Which of 11 crystals of space group C222 has a mean nearest-neighbour distance of 1.493 Å, to within 0.040 Å? To answer this, the mean nearest-neighbour distance is calculated for individual candidates in turn, using PBE in GPAW 26.7.0. The table below lists the known mean atomic mass for each candidate.

```
candidate    mean atomic mass (u)
AgPdSn8                       116
Hf3NbSi8                       71
ZrTi2O6                        31
Si2CO6                         18
Hf3VSi8                        68
Zr2HfTiS8                      55
Hf3TaSi8                       78
TiTa2Si4Ge2                    74
ZrSi2O6                        27
ZrHf2TaSi8                     71
Si2GeS6                        36
```

For crystals of space group C222, earlier results indicate that the mean nearest-neighbour distance is mostly larger where the mean atomic mass is higher. This trend is used to select the next candidate.

For ZrHf2TaSi8, the first candidate, the calculated mean nearest-neighbour distance is 2.614 Å.

With the result too high, a candidate with a lower mean atomic mass is selected, namely Si2CO6 at 18 u. It yields 1.493 Å.

This crystal matches the target of 1.493 Å within the tolerance. The search ends after two runs.